Among 16 crystals of space group Cmmm that contain oxygen, one is sought whose longitudinal speed of sound equals 9.79 km/s within 0.20 km/s. The candidates are calculated one after the other with SevenNet-l3i5 in SevenNet.

The following table gives the mean atomic mass of all candidates, as known beforehand.

```
candidate   mean atomic mass (u)
Ba3HfSn2O9                 64.79
Zn2SeO                     56.43
HfTeO4                     61.68
Ba2SrNb3O9                 52.33
ScNbO4                     33.64
Na7InO4                    28.31
ScTaO4                     48.32
HfSiO4                     45.10
ZrTeO4                     47.14
Mg3ZnO4                    25.29
YTaO4                      55.64
ZrSiO4                     30.55
TaNbO4                     56.31
Ba2SrSn3O9                 57.49
Ba3Zr2HfO9                 61.13
TiSiO4                     23.32
```

The choice is guided by earlier results for crystals of space group Cmmm that contain oxygen: where the mean atomic mass is higher, the longitudinal speed of sound mostly takes a smaller value.

For Ba3Zr2HfO9, the first candidate, the calculation gives 6.40 km/s.

The result lies below the target. The next choice is therefore Na7InO4, whose mean atomic mass of 28.31 u is lower. Its result is 4.02 km/s.

For Na7InO4, the result moved in the wrong direction, which shows that the mean atomic mass is not the sole guide. The search is continued. As the value falls short of the target, the next candidate should have a lower mean atomic mass. This is TiSiO4, at 23.32 u, which gives 9.83 km/s.

This crystal is therefore the one sought, and the search ends.